The aim was to find the strain along [001] under uniaxial stress at which the mean nearest-neighbour distance of ScGeSbTe4 (I-4m2) reached 2.9380 Å, within 0.0010 Å. This was determined by calculations with MACE-MPA-0 in MACE. The available settings were limited to -0.75, 0, +0.75 and +1.5 %, and no runs were made at other values.

The first run, at 0 %, gave 2.9515 Å. The result up to this point was too high. Because stretching a crystal usually moves its atoms apart, the setting was changed to −0.75 %. This gave 2.9386 Å. The result at −0.75 %, 2.9386 Å, met the target of 2.9380 Å, which ended the search after two runs.